### Screening films with (001) faces for a chosen ionisation energy

Among 10 films with (001) faces, I want the one whose ionisation energy comes to 4.386 eV within 0.200 eV. The ionisation energy is calculated with PBE in SIESTA, candidate by candidate. The geometries come from an earlier relaxation with PBEsol. Earlier calculations give the following band gap for the candidates:

```
candidate,crystal structure,film,band gap (eV)
Zn3W3Se4O8(001),–,"7 Å, Se at the surface",0.322
Sc2InN3(001),–,"10 Å, Sc at the surface",0.734
MgTa2O6(001),P4_2/mnm,9.2 Å,2.614
AlHO2(001),Pa-3,11.9 Å,4.346
AlGaO3(001),C2/m,11.1 Å,1.893
Sb3N5(001),Cmcm,10.4 Å,0.244
SrCaSi(001),Pnma,18.0 Å,0.557
ZrGeO4(001),I4_1/a,7.9 Å,3.772
Na3AlP2(001),Ibam,4.5 Å,0.942
YScInN3(001),–,"10 Å, Y at the surface",0.634
```

Among films with (001) faces, a larger band gap has mostly gone with a higher ionisation energy in earlier results, so I let the band gap guide my choice.

For SrCaSi(001), the first candidate, the ionisation energy is 1.565 eV. Below target, so I go to MgTa2O6(001), with a larger band gap of 2.614 eV, and get 7.413 eV. A straight line through the last two results puts the target at a band gap of about 1.549 eV. Of the candidates left, AlGaO3(001) is nearest (1.893 eV), and it gives 6.637 eV. The result is too high. Next is YScInN3(001), with a band gap of 0.634 eV, which is smaller. It gives 2.459 eV. Linear estimate: a band gap of about 1.215 eV. Among the remaining crystals Na3AlP2(001) comes closest at 0.942 eV. It gives 2.528 eV. Stopping the search. The rule I followed, together with the results so far, points to a band gap between 0.942 eV and 1.893 eV for the crystal I am after. I have no untried candidate in that window. Of everything I computed, Na3AlP2(001) came closest, at 2.528 eV.